For TiC (rock salt), we want the share of Ti replaced by Nb that gives a lattice parameter a of 4.41 Å within 0.01 Å. Calculations with r2SCAN in the unnamed code settle this. Keep in mind that runs can be done only at 0, 25, 50, 75 and 100 %.

Our first run is at 75 %. It yields 4.45 Å. This is too high, and one run does not tell us which way to go. A second run at 50 % gives 4.41 Å. This meets the target of 4.41 Å within the tolerance, so no further runs are needed. In total the search took two runs.